Using PBEsol in Quantum ESPRESSO, we search for the biaxial strain in the (10-10) plane at which the band gap of AlInCu2O4 (P-3m1) comes to 0.41 eV, allowing a deviation of 0.02 eV. We can run the calculation only at -1.5, 0, +1.5 and +3 %.

We start the search at 0 %, which gives 0.71 eV. We are above the target but cannot yet tell which way to move, so we calculate at +3 % as well. This gives 0.41 eV. This lies within the tolerance, and the search ends after two runs.